# Search over strain along the line at right angles to a shortest lattice vector under uniaxial stress for a prescribed band gap in W2MoSe3S3 (single layer)

The aim is to find the strain along the line at right angles to a shortest lattice vector under uniaxial stress at which the band gap of W2MoSe3S3 (single layer) equals 1.784 eV to within 0.007 eV. Calculations were performed with PBE in GPAW with local orbitals. Prior to these calculations, the crystal structures were relaxed with PBEsol. Within this data set, the setting takes the values -1.2, 0, +1.2 and +2.4 % only.

The search starts at 0 %, with a result of 1.757 eV.

The value is too low. To determine the direction of change, a second run at +1.2 % was made, which gives 1.698 eV.

The value departed further from the target. The next run was therefore made at -1.2 %, on the other side, and yields 1.780 eV.

With this result inside the tolerance, the search is complete. It required three runs.